Strain along [111] under uniaxial stress and the uniaxial stress of V3Pb (Pm-3n)

At which strain along [111] under uniaxial stress does the uniaxial stress of V3Pb (Pm-3n) reach 0.23 GPa, within 0.04 GPa? We answer this with PBE calculations in Quantum ESPRESSO. Runs are restricted to -1.6, -0.8, +0.8 and +1.6 %, and no other settings can be requested.

A first run at -1.6 % yields -0.60 GPa. The current result is too low, and more stretching needs more tensile stress. The search therefore moves to +0.8 % and obtains 0.05 GPa. A straight line through the last two runs reaches the target at about +1.46 %. The nearest available setting is +1.6 %, which gives 0.22 GPa. The result lies within the tolerance, and the search ends after three runs.